Which biaxial strain in the (001) plane gives CsLiSnN2 (P-4m2) a band gap of 0.973 eV, within 0.009 eV? Each run is an r2SCAN calculation in GPAW. The calculations used structures previously relaxed with PBEsol. Runs are limited to -0.5, 0, +0.5 and +1 %.

Initial setting 0 % gives 0.918 eV. Below target. To find the direction, a second run at +0.5 %: 0.854 eV.

On a straight line through the last two runs, the target falls at about -0.43 %. The run at -0.5 %, closest to that, gives 0.979 eV. This meets the target within the tolerance, and no further runs are needed.